The question is this. Which of 13 crystals of space group C2/m has a Young's modulus of 196 GPa, within 10 GPa? The Young's modulus is calculated for one candidate at a time, with PET-MAD-S 1.6 in UPET 0.3.1.

The mean nearest-neighbour distance of each candidate is known from earlier calculations. The values are listed below.

```
candidate    mean nearest-neighbour distance (Å)
TaW6                                      2.7480
Sr3CdF8                                   2.4125
Ti4CN3                                    2.1151
In4TeS3                                   2.5806
Ti2WSnS8                                  2.4301
Li2LuBiS4                                 2.6902
TiW2SnS8                                  2.4296
Pb12TeSeS10                               2.9918
Cd3Os4Si3                                 2.5182
HfNb2MoC4                                 2.2246
TaMoC2                                    2.1532
Zr2HfN3                                   2.2603
Zr2TiNbN4                                 2.1953
```

We draw on earlier results for crystals of space group C2/m. In these, a larger mean nearest-neighbour distance usually comes with a lower Young's modulus. The search is guided accordingly.

The first candidate is Ti4CN3. Its Young's modulus comes out as 405 GPa. The value is too high. A larger mean nearest-neighbour distance is called for, so Cd3Os4Si3 comes next (2.5182 Å). The result is 198 GPa. The search is complete after two runs. This is the crystal sought.